In this section I try to find which of 9 crystals of space group P1 has a bulk modulus of 194 GPa to within 3 GPa, calculating the bulk modulus of one candidate after another with GFN1-xTB in tblite 0.8.0.

From earlier calculations, the volume per atom is available for every candidate, as shown in the following table.

\begin{tabular}{lr}
\hline
candidate & volume per atom (Å³) \\
\hline
Si8GeSnC10 & 11.5 \\
Al2GaAs2P & 22.0 \\
Al3Ga4As7 & 23.0 \\
HfSi4PbN8 & 12.1 \\
AlGa3In2AsP5 & 23.3 \\
AlGa3In2As3P3 & 23.5 \\
ScAl6Ga3In2P12 & 22.2 \\
Al6GaBP8 & 20.3 \\
Ga4InAs2P3 & 23.3 \\
\hline
\end{tabular}

Since earlier results for crystals of space group P1 show that a larger volume per atom generally comes with a lower bulk modulus, this was used as a guide in the search.

Starting with Ga4InAs2P3, the bulk modulus comes out as 67 GPa. The result is too low, which points to a smaller volume per atom. The next candidate is therefore Si8GeSnC10, with a volume per atom of 11.5 Å³, and it gives 195 GPa. As this falls within the allowed deviation from 194 GPa, this crystal is the one that was sought, and the search stopped here.